For Lu2ScAlO6 (I4/m), we seek the pressure giving a density of 8.033 g/cm³, with a tolerance of 0.020 g/cm³, from PBEsol calculations carried out in VASP 6.6.1. Calculations are available only at 0, 3, 6 and 9 GPa.

We begin at 0 GPa, which gives 7.916 g/cm³. It is known that pressure raises the density. As the result was too low, the search moved to 3 GPa and obtained 8.039 g/cm³. With this, the search for 8.033 g/cm³ is complete after two runs. An interpolation between the runs puts the setting for exactly 8.033 g/cm³ at about 2.85 GPa.